# How the volume per atom of ZnSe (zinc blende) depends on pressure: status of the search

This part concerns ZnSe (zinc blende). Using LDA calculations in GPAW 26.7.0, I search for the pressure at which its volume per atom is 20.38 Å³, give or take 0.05 Å³. For this question I am limited to the settings 0, 1, 2 and 4 GPa, and I cannot place runs between them.

My first calculation was at 0 GPa. The result is 21.44 Å³. The value so far was too high. Since pressure lowers the volume per atom, I moved to 1 GPa, on the side this points to, and obtained 21.16 Å³. A straight line through the last two runs reaches the target at about 3.8 GPa. The nearest available setting is 4 GPa, which gives 20.41 Å³. Since this is within the tolerance, no further runs were needed.